Here I look among 15 crystals of three elements for one with a density of 2.584 g/cm³ within 0.300 g/cm³, calculating each candidate in turn with PET-MAD-S 1.6 in UPET. The mean atomic mass of each candidate is already known and listed below.

| candidate | structure | mean atomic mass (u) |
|---|---|---|
| HgCdTe2 | Pmn2_1 | 142.1 |
| TaNb2P3 | Cm | 76.6 |
| W2Si3Ge | P4mm | 87.4 |
| Al4CuRu | P2_1/m | 45.4 |
| AlMoN2 | P-3m1 | 37.7 |
| AlAuTe2 | I4/mcm | 119.8 |
| BaSi6N8 | Imm2 | 27.9 |
| ScCuSe2 | I4_1/amd | 66.6 |
| AlBP2 | R3m | 24.9 |
| CaZrTe3 | Pnma | 102.8 |
| Ga2Au2C3 | R3m | 81.3 |
| NiPdGe2 | P2_1/m | 77.6 |
| Bi3Se2S | P-3m1 | 136.2 |
| YCuO2 | R-3m | 46.1 |
| Al5GaP6 | P3m1 | 32.5 |

Among crystals of three elements, a higher mean atomic mass has mostly gone with a higher density in earlier results, and this guides my choice.

1. I start with Bi3Se2S, whose density comes out as 8.335 g/cm³.
2. The value is too high, so the next candidate is YCuO2, with a lower mean atomic mass of 46.1 u. It yields 5.006 g/cm³.
3. To bring the value down I need a lower mean atomic mass, so I calculate AlBP2 (24.9 u) and find 2.601 g/cm³.

This crystal meets the requirement, and the search ends.